To identify which of 8 crystals of space group I4/mmm reaches a heat capacity at 300 K of 23.87 J/(K·mol of atoms), within 0.09 J/(K·mol of atoms), the candidates are calculated in turn with PET-OMAD-S in UPET. The volume per atom of each candidate is known from earlier calculations and is listed below.

| candidate | volume per atom (Å³) |
|---|---|
| ZrFe2Si2 | 13.433 |
| Ca2As | 26.374 |
| Ti2Ag | 16.525 |
| Ca2Bi | 32.006 |
| MoGe2 | 14.803 |
| Ca2Sb | 30.438 |
| YOs2Si2 | 16.403 |
| Sr5CaBi2N2 | 26.845 |

The choice is guided by earlier results for crystals of space group I4/mmm, in which those with a larger volume per atom mostly have a higher heat capacity at 300 K.

1. The search starts with YOs2Si2, giving 22.49 J/(K·mol of atoms).
2. Too low a value is obtained, so the search moves to a larger volume per atom. For Sr5CaBi2N2, with 26.845 Å³, the result is 23.81 J/(K·mol of atoms).

The target is met by this crystal, so no further candidates are examined.